Goal: among 11 crystals that contain chromium, find one with an effective electron mass of 2.42 mₑ within 0.20 mₑ. Each candidate is calculated in turn with r2SCAN using the unnamed plane-wave code. Earlier calculations give the band gap of each candidate:

```
candidate,structure,band gap (eV)
CrSi2,P6_422,0.574
Na3CrBr6,P-31c,2.428
Ca2CrWO8,I-4m2,3.147
CsLiCrO4,F-43m,3.240
Cr2CdS4,spinel,1.323
CrBiO3,R32,1.045
ZnCr2S4,spinel,0.934
Cr2GeO4F2,Pnma,2.394
Rb3Cr2Cl9,P6_3/mmc,2.435
MnCr2S4,spinel,1.147
Na3CrI6,P-31c,1.614
```

For crystals that contain chromium, a larger band gap has mostly gone with a larger effective electron mass in earlier results. The choice is guided by that.

Starting with Cr2CdS4 gives 0.30 mₑ. Below target, so the search moves to a larger band gap: Cr2GeO4F2 at 2.394 eV gives 1.43 mₑ. Too low. Turning to a larger band gap, the next candidate is Ca2CrWO8 (3.147 eV), which gives 2.32 mₑ. With a result matching 2.42 mₑ, this crystal is the one looked for. It took three runs.